The question is at which biaxial strain in its plane the film height of VMoTeS3 (single layer) reaches 3.417 Å, within 0.007 Å. It is answered by calculations with PBEsol in VASP 6.6.1. At settings other than -2.4, -1.2, 0, +1.2 and +2.4 %, no runs could be done.

The calculation at 0 % serves as a starting point and gives 3.396 Å.
The value lies below the target. To establish the direction of change, a further run is made at -1.2 %, which yields 3.430 Å.
The settings -1.2 % and 0 % are adjacent, and the target of 3.417 Å lies between their results, but neither result falls within the tolerance. The closer of the two is -1.2 %, with 3.430 Å. Linear interpolation between them reaches the target at about -0.7 %.